This entry seeks a crystal with a maximum zone-centre phonon frequency without LO shift of 168 cm⁻¹, within 20 cm⁻¹, among 13 crystals that contain lead. Each candidate is calculated in turn with LDA, using CP2K 2026.2. The following table gives, for each candidate, the mean nearest-neighbour distance as found in earlier calculations.

| candidate | structure | mean nearest-neighbour distance (Å) |
|---|---|---|
| SnPbCS | P3m1 | 2.3472 |
| HgPbSeS | Pmm2 | 2.6280 |
| CdPbSeS | R3m | 2.7876 |
| YPb3 | Cu3Au type | 3.3436 |
| SnPbBi2O6 | R-3 | 2.1521 |
| SnPbO3 | P4mm | 2.0989 |
| ZnPbI4 | R-3m | 2.9975 |
| GePbSe3 | Cm | 2.5287 |
| ZnPbSe2 | P-4m2 | 2.5575 |
| SnPbO3 | cubic perovskite | 2.1783 |
| SnPb2TeS2 | Immm | 2.9098 |
| SnPb3S4 | Pm-3m | 2.8883 |
| Pb2TeSe | R-3m | 3.0555 |

In earlier results for crystals that contain lead, those with a larger mean nearest-neighbour distance have mostly shown a lower maximum zone-centre phonon frequency without LO shift. The search makes use of this.

The first calculation, for YPb3, yields 129 cm⁻¹.

The value lies below the target, so ZnPbI4, whose mean nearest-neighbour distance of 2.9975 Å is smaller, is calculated next, giving 160 cm⁻¹.

This crystal meets the target within the tolerance and is the one sought, found after two runs.